The median optical transition energy of SiSbTe3 (R-3) should come to 3.36 eV, within 0.09 eV. I searched for the share of Te replaced by S that does this, using HSE06+D3(BJ) in VASP. Before these runs, the structures were relaxed with a different method, rev-vdW-DF2. Keep in mind that the settings are limited to 0, 33.3, 50, 83.3 and 100 %.

The starting point was 0 %, which gave 2.95 eV. The first run used a setting at one end of the range, and its value was too low. So only settings on one side are left. Next I tried 33.3 %. It gives 3.32 eV. This lies within the tolerance of the target. The search took two runs.